Calculations with PBE in the unnamed plane-wave code, done one candidate at a time, were used to find which of 15 crystals of two elements has a density of 5.249 g/cm³, within 0.400 g/cm³.

Mean atomic mass is available for all candidates beforehand:

```
candidate	structure	mean atomic mass (u)
ZnGa4	Ccce	68.85
ZnS	NiAs type	48.72
TmCd	CsCl type	140.67
LaY	P3m1	113.91
NbW	R-3m	138.37
CaBr2	rutile	66.63
HgF2	fluorite	79.53
PbBi	C2/m	208.09
NaIn	Fd-3m	68.91
TaO2	I4_1/a	70.98
Ge5C7	P3m1	37.27
Fe2Ni	I4/mmm	56.79
PdPt	R-3m	150.75
GaP	wurtzite	50.35
HfSi	Pnma	103.29
```

Previous results for crystals of two elements say that a higher mean atomic mass mostly means a higher density, at least within this group. The search relies on that. The calculated density of TmCd, the first candidate, is 8.633 g/cm³. Too high, so next a crystal with a lower mean atomic mass: HfSi (103.29 u), which gives 9.990 g/cm³. The result for HfSi moved away from the target, against the rule of thumb, so mean atomic mass is not the only factor. Since the value is too high, a lower mean atomic mass is needed. Ge5C7, with 37.27 u, gives 5.307 g/cm³. This crystal meets the target within the tolerance. Total: three runs.